Which of the fluorine-doped crystals has the wanted substitution energy

A substitution energy of 2.7 eV, within 0.1 eV, is sought among 9 fluorine-doped crystals. The substitution energy of each candidate is obtained separately from an r2SCAN calculation in VASP. Earlier calculations have already provided the change in volume per atom of every candidate, summarised in the table that follows.

```
candidate	crystal structure	defect	change in volume (%)
SiO2	P3_221	F-doped, cell of 27 atoms	5.6
NaNO2	Imm2	F-doped, cell of 32 atoms	0.8
ScZnGaO4	R3m	F-doped, cell of 28 atoms	2.3
Al2SiO5	Pnma	F-doped, cell of 32 atoms	2.5
Zr3TiO8	I-42m	F-doped, cell of 24 atoms	1.4
LiNO3	R-3c	F-doped, cell of 30 atoms	2.2
Mg5ZnO6	C2/m	F-doped, cell of 24 atoms	3.4
ZnCdO2	P3m1	F-doped, cell of 32 atoms	1.2
MgZn2O3	P3m1	F-doped, cell of 24 atoms	2.7
```

Earlier results for fluorine-doped crystals point to a tendency for the substitution energy to be higher when the change in volume per atom is larger, and the search makes use of this. The first candidate is F-doped ZnCdO2, with a calculated substitution energy of -0.9 eV. The value is too low, which points to a larger change in volume per atom. The next choice, F-doped Mg5ZnO6 at 3.4 %, yields 2.1 eV. Since the result lies below the target, the next candidate should have a larger change in volume per atom. The crystal F-doped SiO2, with 5.6 %, gives 2.7 eV. With this the result falls inside the tolerance, which identifies the crystal that was looked for.